This search targets a minimum direct gap of 6.032 eV, within 0.030 eV, for AlN (wurtzite), varying the biaxial strain in the (0001) plane. All runs use PBE0@PBE in GPAW 26.7.0. All structures were relaxed with r2SCAN before these calculations. Runs can be performed at 0, +1, +2 and +3 %, and at no other setting.

Run 1 is made at 0 % and gives 6.245 eV. The first run used the extreme setting at one end of the available range, and its value was already too high. Only settings on one side of it could therefore bring the value down, and the next run used +1 %, which gave 6.024 eV.

The result agrees with the target of 6.032 eV within the tolerance, so no further runs were made. Between the runs, the interpolated setting for exactly 6.032 eV is about +0.96 %.